**Finding a suitable minimum direct gap among crystals of three elements**

This page records a search among 10 crystals of three elements for a minimum direct gap of 1.79 eV (tolerance 0.07 eV). Each candidate was calculated individually with LAK as implemented in VASP. Structural relaxation was carried out beforehand with r2SCAN, and the resulting structures were used without further change.

Each candidate is listed below together with its known mean atomic mass.

| candidate | mean atomic mass (u) |
|---|---|
| Ga2CdO4 (spinel) | 45.12 |
| RbBiO2 (R-3m) | 81.61 |
| Al5InP6 (P3m1) | 36.30 |
| HfSnS4 (Imma) | 70.91 |
| KGeI3 (cubic perovskite) | 98.49 |
| Zn5Te4S (R3m) | 86.94 |
| Zn7SeS6 (Imm2) | 52.07 |
| NbVO5 (Cm) | 31.98 |
| CsCuCl2 (P4/nmm) | 66.84 |
| Sc2CdO4 (spinel) | 38.05 |

Among crystals of three elements, a higher mean atomic mass has in earlier results mostly gone together with a smaller minimum direct gap, and the search makes use of this. The value obtained for RbBiO2, the starting candidate, is 2.19 eV. To lower the result, a candidate with a higher mean atomic mass is needed. KGeI3, at 98.49 u, gives 0.38 eV. Linear estimate from the last two points: target at a mean atomic mass of about 85.34 u. Closest remaining candidate: Zn5Te4S, at 86.94 u. Result: 1.14 eV. No untried candidate has a mean atomic mass in the range from 81.61 u to 86.94 u, which is where the results so far and the guiding rule place the wanted crystal. The search therefore stops here. The nearest value obtained was 2.19 eV, for RbBiO2.